Which biaxial strain in the (001) plane gives Hf4CrN5 (I4/m) a density of 12.909 g/cm³, to within 0.030 g/cm³? MACE-MPA-0 runs in MACE 0.3.16 settle this. Runs are possible only at the following settings: -3, -2, -1 and 0 %.

Starting at 0 %, the result is 12.404 g/cm³. The result so far is too low. As stretching a crystal usually lowers its density, the search moves to −2 %, which yields 12.735 g/cm³. The last two runs give a linear estimate of about −3.1 %. At −3 %, the nearest available setting, the result is 12.911 g/cm³. That is within the tolerance. The search stops here, after three runs.

The runs above, listed in the order in which they were carried out:

```
strain (%)	density (g/cm³)
0	12.404
-2	12.735
-3	12.911
```